A screen of crystals of space group P4/mmm that contain oxygen for a chosen density

To find which of 12 crystals of space group P4/mmm that contain oxygen reaches a density of 3.58 g/cm³ within 0.10 g/cm³, the candidates are calculated in turn with PBEsol in the unnamed code.

Each candidate's mean atomic mass is already known. The table below lists these values.

| candidate | mean atomic mass (u) |
|---|---|
| Sr3Ru2SnO9 | 48.51 |
| NaVSO2 | 27.60 |
| Sr2CaRu3O9 | 44.17 |
| HfTiCO | 63.59 |
| ZnGa2SiO6 | 32.89 |
| K2TaSbO6 | 47.69 |
| KScNb2O6 | 36.59 |
| NaNbSO2 | 35.99 |
| Ba2InAsO6 | 56.04 |
| Ba4ScTa2SbO12 | 63.50 |
| BaHfTi2O6 | 50.75 |
| BaSc2ZrO6 | 41.45 |

In earlier results for crystals of space group P4/mmm that contain oxygen, the density mostly rises with the mean atomic mass, so that a higher mean atomic mass goes with a higher density. The candidates are chosen accordingly.

For the first candidate, HfTiCO, the calculation gives 9.82 g/cm³.

To bring the value down, the next candidate should have a lower mean atomic mass. The choice is NaVSO2, at 27.60 u, which gives 3.52 g/cm³.

With this result inside the tolerance, the crystal is identified, and the workflow stops after two runs.